My goal was a birefringence of -0.0007 for CuBC4N4 (P-43m), within 0.0030, by adjusting the biaxial strain in the (111) plane. I did the calculations in the unnamed code at the PBEsol level. Of all the settings, only -2.4, -1.2, 0, +1.2 and +2.4 % are open to me for runs.

At -2.4 %, the first result was 0.0386. The value from my first run was too high, and that run had used the last setting available in that direction. That left one side only, so I tried -1.2 % and got 0.0190.

Following a straight line through the last two results, I expected the target near 0.0 %. So I tried 0 %, the nearest setting, and got 0.0000. Close enough to the target, so I stopped here.